The question is which of 12 tantalum-doped crystals has a substitution energy of 1.0 eV, within 0.1 eV. The substitution energy was calculated for one candidate at a time, with r2SCAN+D3(BJ) in VASP.

The table below gives the change in volume per atom of the candidates, taken from earlier calculations.

```
candidate  crystal structure                      defect  change in volume (%)
GeSeS                   P3m1  Ta-doped, cell of 27 atoms                   2.6
TiS2               CdI2 type  Ta-doped, cell of 27 atoms                   0.3
TiTe2              CdI2 type  Ta-doped, cell of 27 atoms                   0.3
ZrMoS4                   R3m  Ta-doped, cell of 24 atoms                  -1.8
HfNbSnS6                P3m1  Ta-doped, cell of 36 atoms                  -1.4
TiSnSe2S2               P3m1  Ta-doped, cell of 24 atoms                  -0.1
NbReW2S8                Pmm2  Ta-doped, cell of 24 atoms                   1.4
ZrTe2              CdI2 type  Ta-doped, cell of 27 atoms                  -1.6
ZrHfTeS3                P3m1  Ta-doped, cell of 24 atoms                  -1.9
VS2                 P6_3/mmc  Ta-doped, cell of 24 atoms                   2.1
HfNbS4                 P-3m1  Ta-doped, cell of 24 atoms                  -2.0
WS2                 P6_3/mmc  Ta-doped, cell of 24 atoms                   0.4
```

The choice of the next candidate is guided by earlier results for tantalum-doped crystals, in which a larger change in volume per atom mostly coincided with a lower substitution energy.

Starting with Ta-doped ZrTe2, the result is 2.2 eV. The value is too high. Moving to a larger change in volume per atom, the next candidate was Ta-doped TiSnSe2S2, with -0.1 %, and it gave 1.1 eV. This crystal is therefore the one that was sought.